The task is to find, among 11 films with (11-20) faces, a crystal whose ionisation energy is 6.85 eV, within 0.09 eV. Each candidate is calculated in turn with HSE06@PBE as implemented in GPAW 26.7.0. The geometries were taken from a preceding relaxation with PBEsol. For each candidate, the band gap from earlier calculations is given in the table below.

```
candidate             crystal structure                     film  band gap (eV)
AlN(11-20)                     wurtzite                    6.2 Å           4.09
KYF4(11-20)                        R-3m                    7.9 Å           8.50
Zn5Si5Se2C5S3(11-20)                  –   8 Å, Se at the surface           1.70
CsKPtC2(11-20)                        –  10 Å, Cs at the surface           1.71
SrPbF4(11-20)                      R-3m                    6.2 Å           5.75
Si3Ge(11-20)                       P3m1          5.8 Å, H-capped           2.84
BaPbS2(11-20)                      R-3m                    4.3 Å           3.22
ZnCd2Te2Se(11-20)                  P3m1                    6.6 Å           2.25
ZnSiN2(11-20)                       R3m                    4.6 Å           2.36
Al3SbAs2(11-20)                    P3m1                   10.3 Å           1.10
Li2HCl(11-20)                      R-3m                   15.0 Å           4.73
```

Among films with (11-20) faces, a larger band gap has mostly gone together with a higher ionisation energy in earlier results, and the choice of candidates is guided by this.

For Al3SbAs2(11-20), the first candidate, the ionisation energy comes out as 5.38 eV.

This is too low, so a crystal with a larger band gap comes next: Si3Ge(11-20), whose band gap is 2.84 eV. It gives 5.55 eV.

Because this is too low, the search moves to Li2HCl(11-20), a crystal with a larger band gap of 4.73 eV. Its result is 6.24 eV.

From the last two results, a linear estimate suggests a band gap of about 6.40 eV. We therefore calculate SrPbF4(11-20), whose band gap of 5.75 eV is the closest left, and obtain 6.86 eV.

No further crystals need to be examined, since this one meets the target within the tolerance.